The effective electron mass of TaNb2VO10 (Pm) is to reach 1.664 mₑ, within 0.020 mₑ, by choice of the strain along [010] under uniaxial stress. Runs use PBEsol in VASP 6.6.1. Calculations can be run at -2, -1, 0, +1 and +2 % only.

The first run, at +2 %, gives 1.925 mₑ.

The result of the first run, made at an end of the range, is too high. Only settings on one side are left, and 0 % comes next, giving 1.736 mₑ.

A straight line through the last two runs reaches the target at about −0.8 %. The nearest available setting, −1 %, gives 1.660 mₑ.

That is close enough to the target, so the search stops here.